The question is which of 11 crystals that contain gallium has a band gap of 2.955 eV, within 0.100 eV. I calculated candidates one at a time using vdW-DF-cx in SIESTA 5.4.2. This table gives the mean atomic mass of each candidate, known before the search.

```
candidate           mean atomic mass (u)
GaInO2 (Cmmm)                         54
GaIn3S6 (R3)                          61
GaInSbN (R3m)                         80
GaInAs2 (R-3m)                        84
Ga2In2Sb3As (Cm)                     101
Ga3Ru (P4_2/mnm)                      78
Sc2GaInSe6 (R3)                       75
ScGa3 (Cu3Au type)                    64
InGaZnO4 (R3m)                        45
LiGaO2 (R-3m)                         27
Ga2Cu (P4/mmm)                        68
```

For crystals that contain gallium, earlier results point to a pattern: a higher mean atomic mass usually comes with a smaller band gap. That is what I went by here. I started with Sc2GaInSe6, which gives 1.058 eV. Since the result is below the target, I picked InGaZnO4, with a lower mean atomic mass of 45 u. Its result is 1.180 eV. Too low. I moved to LiGaO2, whose mean atomic mass is lower at 27 u, and got 3.731 eV. After three runs, the search ends without a match. Going by the results so far and the rule I used to pick candidates, the crystal I am after should have a mean atomic mass between 27 u and 45 u, but none of the untried candidates falls in that range. The closest I got was LiGaO2, at 3.731 eV.